# A target density of states near the Fermi level among crystals of space group P-3m1 that contain tungsten

The search covers 11 crystals of space group P-3m1 that contain tungsten. Target: a density of states near the Fermi level of 0.963 states/eV per atom, within 0.020 states/eV per atom. Each candidate is calculated in turn, with PBE in VASP 6.6.1. The mean nearest-neighbour distance of every candidate is known from earlier calculations. It is listed below.

\begin{tabular}{lr}
\hline
candidate & mean nearest-neighbour distance (Å) \\
\hline
VWAs2 & 2.517 \\
ZrWMo2N4 & 2.188 \\
TaWN2 & 2.210 \\
Nb2W & 2.817 \\
ZrW2N3 & 2.176 \\
CrW2 & 2.591 \\
Hf4W2BN & 2.466 \\
Ru2W & 2.617 \\
HfW2MoN4 & 2.205 \\
WMoN2 & 2.185 \\
W2Mo & 2.751 \\
\hline
\end{tabular}

The choice is guided by earlier results for crystals of space group P-3m1 that contain tungsten. There, a larger mean nearest-neighbour distance usually means a higher density of states near the Fermi level.

First up: CrW2, with a calculated density of states near the Fermi level of 0.904 states/eV per atom. This undershoots. The search turns to Ru2W, whose mean nearest-neighbour distance is larger at 2.617 Å. The result is 0.964 states/eV per atom. This is the crystal that was looked for. The search took two runs.